The aim is to find, among 16 crystals that contain indium, one with an effective hole mass of 3.19 mₑ, within 0.10 mₑ. Candidates are calculated one by one with RPBE in GPAW 26.7.0. The crystal structures were relaxed beforehand with PBEsol.

The table lists the band gap for each candidate, taken from earlier calculations.

| candidate | band gap (eV) |
|---|---|
| Al3GaIn4P8 (P3m1) | 1.47 |
| GaInCdTe4 (I-4) | 1.10 |
| Al3InSb2As2 (Pm) | 0.75 |
| AlInAsN3 (P2_1) | 1.31 |
| AlInBN3 (P2_1) | 2.40 |
| CrIn2O6 (P-31m) | 0.52 |
| AlGa3In2N6 (Cm) | 1.21 |
| YAl2Ga4InN8 (Cm) | 1.76 |
| Ga3InO6 (Cm) | 2.02 |
| ScAlGa4In2Se12 (P1) | 0.73 |
| AlGa3In2N6 (P31m) | 1.36 |
| AlGa2In3As3P3 (Cm) | 0.37 |
| AlGaIn2O6 (P-6m2) | 1.98 |
| InAlN2 (P3m1) | 1.00 |
| AlInO3 (R3c) | 2.58 |
| AlInAs2 (R3m) | 0.72 |

In earlier results for crystals that contain indium, those with a larger band gap mostly have a larger effective hole mass. The choice of candidate follows this trend.

The search starts with CrIn2O6, which gives 0.85 mₑ.

A larger band gap should raise the result, so Ga3InO6 (2.02 eV) follows and gives 3.23 mₑ.

This crystal is the one sought, and the search ends.